Data on AlP (zinc blende): in-plane stress versus biaxial strain in the (110) plane

At which biaxial strain in the (110) plane does the in-plane stress of AlP (zinc blende) come to 0.9 GPa, within 0.2 GPa? The question was answered with MACE-MPA-0 calculations carried out in MACE. Runs are available at -1, -0.5, +0.5 and +1 % and at no other settings, which means the setting in question can only be one of these.

Starting at −0.5 %, the calculation gives −0.9 GPa.

It is known that more stretching needs more tensile stress. With the current value too low, this pointed the search toward +0.5 %, and the run there gave 0.9 GPa. This lies within the tolerance, so the search ends here after two runs.